### Finding a target formation energy among crystals of four elements

We look for a formation energy of -2.88 eV/atom, within 0.10 eV/atom, among 10 crystals of four elements. Each candidate is calculated in turn with AM05 in SIESTA.

The volume per atom of each candidate is known from earlier calculations:

```
candidate           volume per atom (Å³)
CoPtSiGe (P2_1/m)                  13.77
Li4Tl2SeC (R-3m)                   18.98
LaNbSn2O6 (C2/m)                   15.60
SrTi2PbO6 (P4/mmm)                 12.06
Hf3Ti3Si2C4 (P3m1)                 13.05
Rb3K3Cu2O2 (P-4m2)                 31.58
AlInSbAs (Pmm2)                    29.01
Ba2TaAlO6 (Fm-3m)                  12.66
RbNaHI (P4mm)                      34.69
Na4SiGeO6 (Cm)                     13.69
```

To choose among the candidates, we use what earlier results show for crystals of four elements: a larger volume per atom mostly comes with a higher formation energy.

1. First calculated: RbNaHI, giving -0.88 eV/atom.
2. Since the value lies above the target, we take Li4Tl2SeC, whose volume per atom is smaller at 18.98 Å³. Its result is 0.08 eV/atom.
3. For Li4Tl2SeC the value went the wrong way. This shows that volume per atom is only a rough guide, and the search continues. Since the value lies above the target, we take SrTi2PbO6, whose volume per atom is smaller at 12.06 Å³. Its result is -2.82 eV/atom.

Since this lies within the tolerance, the search ends with this crystal.